Screening crystals that contain titanium by density

Among 17 crystals that contain titanium, one with a density of 7.136 g/cm³ is sought, within 0.200 g/cm³. The density comes from rev-vdW-DF2 runs in VASP, one candidate after the other.

Known mean atomic mass of the candidates:

```
candidate           mean atomic mass (u)
TiReTe4 (P-3m1)                    124.1
Ti2W2Te5Se3 (P3m1)                 111.5
TiSiSe2 (Pmm2)                      58.5
TiFeCl6 (R3)                        39.6
TiIrBr6 (C2/c)                      89.9
TiPbSe3 (R3m)                       98.4
TiSn3Se4S4 (P-3m1)                  70.7
TiMoTe4 (P-3m1)                    109.0
TiReMo2Te8 (Pmm2)                  120.6
TiWS4 (R3m)                         60.0
ZrTi2S6 (P-3m1)                     42.1
Ti2WS6 (P-6m2)                      52.4
TiGeO3 (P4mm)                       33.7
TiSiP2I2 (Pm)                       65.3
TiSiTe2 (Pmm2)                      82.8
Ti2Sn2Se3S5 (Pm)                    60.9
TiTe2 (P6_3/mmc)                   101.0
```

Earlier results for crystals that contain titanium suggest that a higher mean atomic mass usually comes with a higher density. The search uses this.

For TiTe2, the first candidate, the density comes out as 6.115 g/cm³.

Below the target. TiReMo2Te8 has a higher mean atomic mass, 120.6 u, and gives 7.873 g/cm³.

By a straight line through the two latest results, the target lies near a mean atomic mass of 112.4 u. Ti2W2Te5Se3, at 111.5 u, is nearest and gives 7.586 g/cm³.

The result exceeds the target, so a crystal with a lower mean atomic mass follows. TiMoTe4, with 109.0 u, gives 7.031 g/cm³.

This crystal meets the target of 7.136 g/cm³, and the search ends after four runs.